Here 16 crystals that contain cadmium are screened for a formation energy of -1.71 eV/atom, with a tolerance of 0.06 eV/atom, by calculating one candidate after the other with MACE-MPA-0+D3(BJ) in MACE. Here are the values of volume per atom for the candidates, all from earlier calculations:

| candidate | structure | volume per atom (Å³) |
|---|---|---|
| Cd4Te2SeS | Cm | 30.886 |
| Zn3CdSe4 | P-43m | 24.234 |
| Mg3Zn2Cd3S8 | C2/m | 17.869 |
| MgZnCdO3 | Cm | 13.343 |
| AlCd2AuTe4 | I-42m | 32.312 |
| ZnCdSiO4 | Pmma | 11.216 |
| ZnCd5O6 | P-3m1 | 12.653 |
| Mg2ZnCdO4 | R3m | 10.447 |
| In4CdAs4Se | R3m | 28.809 |
| CdS | wurtzite | 25.327 |
| CaY4CdSe8 | F-43m | 29.387 |
| ZnCdH4O4 | P2/m | 9.161 |
| ZnIn4CdO8 | F-43m | 13.593 |
| ZnCd3Te2Se2 | Cmm2 | 30.149 |
| MgCd3O4 | Pm | 15.314 |
| Zn2Cd2TeSe2S | P3m1 | 26.288 |

Since earlier results for crystals that contain cadmium show that a larger volume per atom mostly comes with a higher formation energy, that relation is used to decide which candidate to try. The search begins with MgZnCdO3, for which the formation energy is -1.85 eV/atom. Being too low, this calls for a candidate with a volume per atom that is larger. MgCd3O4, at 15.314 Å³, gives -1.55 eV/atom. Drawing a straight line through the two most recent results suggests a volume per atom near 14.263 Å³, so the next candidate is ZnIn4CdO8, with 13.593 Å³, which yields -1.69 eV/atom. This is the one we were after, which ends the search after three runs.